We want the biaxial strain in the (010) plane at which the density of Si3Ge3N8 (Pm) reaches 4.45 g/cm³, within 0.01 g/cm³. PBEsol calculations in VASP answer this. Only a fixed set of settings is available: -2, -1, 0, +1 and +2 %.

Run one uses 0 % and yields 4.31 g/cm³. Here stretching a crystal usually lowers its density. Our result is too low, so −2 % is the sensible next step. It yields 4.45 g/cm³. This is close enough. We end the search here.